The search covers 11 crystals that contain niobium. The goal is a maximum zone-centre phonon frequency without LO shift within 20 cm⁻¹ of 412 cm⁻¹, computed with HSE06 in the unnamed code for one candidate after another.

Each candidate's mean nearest-neighbour distance is already available from earlier calculations, as shown here.

| candidate | structure | mean nearest-neighbour distance (Å) |
|---|---|---|
| NbAlCu2 | P4/mmm | 2.60 |
| Nb2Al3Pt | P6_3/mmc | 2.61 |
| Nb3Co2Cu | P4/mmm | 2.64 |
| NbAl5Ir2 | I4/mmm | 2.59 |
| NbMoSi4 | P4/mmm | 2.62 |
| TaNbGa2O8 | P2 | 1.92 |
| Ta2NbSiC4 | P3m1 | 2.00 |
| NbCu6Mo | P4/mmm | 2.55 |
| Nb2Al3Ni | P6_3/mmc | 2.56 |
| Nb2V | I4/mmm | 2.71 |
| HfNbV2N4 | P4/mmm | 2.15 |

The choice follows a trend from earlier results for crystals that contain niobium: where the mean nearest-neighbour distance is larger, the maximum zone-centre phonon frequency without LO shift is mostly lower.

We begin with NbAlCu2. Its maximum zone-centre phonon frequency without LO shift comes out as 282 cm⁻¹.

The result lies below the target. A crystal with a smaller mean nearest-neighbour distance comes next, Nb2Al3Ni (2.56 Å), and gives 540 cm⁻¹.

The last result is above the target, so NbAl5Ir2 follows, whose mean nearest-neighbour distance of 2.59 Å is larger. It yields 395 cm⁻¹.

This crystal is the one that was looked for, so the search ends after three runs.